# Finding a crystal with a set ionisation energy among films that contain antimony

The target is an ionisation energy of 5.174 eV, within 0.030 eV. The candidates are 10 films that contain antimony. Each run uses PBEsol in Quantum ESPRESSO 7.5 on one candidate.

For each candidate, the band gap is already known from previous calculations. The table collects these values.

| candidate | crystal structure | film | band gap (eV) |
|---|---|---|---|
| Ga4SbAs3(010) | Cm | 6.1 Å | 0.7 |
| In2SbN(11-20) | R3m | 3.9 Å | 1.0 |
| B5Sb2AsP2(11-20) | R3m | 3.4 Å | 1.2 |
| Ga2InBiSb2(11-20) | P3m1 | 8.9 Å | 0.4 |
| AlBSbAs(11-20) | P3m1 | 3.8 Å | 0.7 |
| Al2In3Sb4As(11-20) | R3m | 6.7 Å | 0.2 |
| Al3Ga2Sb4As(11-20) | R3m | 4.3 Å | 1.3 |
| ZnSb2O6(100) | P4_2/mnm | 4.7 Å | 1.7 |
| LiSbTe2(11-20) | P-3m1 | 4.3 Å | 1.0 |
| GaInSb2(11-20) | P3m1 | 6.7 Å | 0.5 |

For films that contain antimony, earlier results link band gap and ionisation energy. A higher value of one mostly comes with a higher value of the other. The choice of candidates follows this.

Candidate 1 is GaInSb2(11-20), with an ionisation energy of 4.921 eV.

This result is too low. A crystal with a larger band gap is therefore next. This is Ga4SbAs3(010), with a band gap of 0.7 eV. It gives 5.186 eV.

The tolerance is met. The search ends after two runs.